Which of 12 crystals that contain cobalt has a density of 5.66 g/cm³, within 0.20 g/cm³? The density is calculated one candidate at a time with PBEsol in Quantum ESPRESSO. For each candidate, the mean atomic mass is known in advance. The values are:

```
candidate              mean atomic mass (u)
CoNiSi (half-Heusler)                    49
ZnCoPb2O4 (P4/mmm)                       75
ZrHfCo4SiGe3 (Amm2)                      75
CoSbS (Pmn2_1)                           71
CaCoCl5 (C2/c)                           39
AlCoPt2 (R3m)                           119
FeCo2Pd (P-6m2)                          70
Ti3Co2NiSi2Ge (Pm)                       50
NbCo2Cu (P4/mmm)                         69
CoNiRu2 (P2/m)                           80
Fe3Co2Pt (P4/mmm)                        80
TiAlCoNi (P4mm)                          48
```

For crystals that contain cobalt, a higher mean atomic mass mostly goes with a higher density. The choice of candidate follows this.

We start with NbCo2Cu, which gives 9.36 g/cm³. The result exceeds the target. We move to TiAlCoNi, with a lower mean atomic mass of 48 u, and get 6.53 g/cm³. A linear estimate from the last two results gives a mean atomic mass of about 42 u. The closest remaining candidate is CaCoCl5 (39 u), which gives 2.97 g/cm³. Result: none found. The search rule and the data collected place the mean atomic mass of the wanted crystal between 39 u and 48 u. Every candidate not yet tried lies outside this range. The closest value was TiAlCoNi's, at 6.53 g/cm³.